Among 13 crystals of space group I4/mmm, we seek one with a Debye temperature of 943.35 K (within 20.00 K). Candidates are calculated singly, with PET-OMAD-S in UPET, until one meets this. The mean atomic mass of each candidate is known already. The values are these:

```
candidate	mean atomic mass (u)
Al3Ru2	57
Ga4Ag3	86
YCo2B2	46
HfAl3	65
BaMg2Si2	48
YSc2GaN4	38
TiMo2	80
CaPd2Si2	62
Sc2AlC2	28
Zr2TaC3	67
Sc2AlN3	26
KAgO	54
Rb2HgO2	81
```

Within crystals of space group I4/mmm, earlier calculations suggest that a higher mean atomic mass usually comes with a lower Debye temperature. That tendency guides which candidate is tried next.

1. We start with Al3Ru2. Its Debye temperature is 517.86 K.
2. As the result lies below the target, the next choice is Sc2AlN3, with a lower mean atomic mass of 26 u. It gives 940.88 K.

This is the crystal that was sought, so the search stops after two runs.